### Setting the density of Te (P3_121) by pressure

At what pressure does the density of Te (P3_121) reach 7.18 g/cm³, within 0.04 g/cm³? Calculations with PET-OMat-S+D3(BJ) in UPET answer this. The choice of setting is limited to 0, 1.5, 3 and 4.5 GPa.

Start at 0 GPa. This gives 6.47 g/cm³. So far the result is too low. We know that pressure raises the density. That points to 3 GPa, which gives 7.08 g/cm³. The last step went the right way, but not far enough. We go further, to 4.5 GPa, and get 7.29 g/cm³. The search ends without a match. The target, 7.18 g/cm³, lies between the results for 3 GPa and 4.5 GPa, and both miss the tolerance. Closest: 3 GPa, giving 7.08 g/cm³. Linear interpolation puts the target near 3.7 GPa.

Below is every run so far, listed in order of execution.

| pressure (GPa) | density (g/cm³) |
|---|---|
| 0 | 6.47 |
| 3 | 7.08 |
| 4.5 | 7.29 |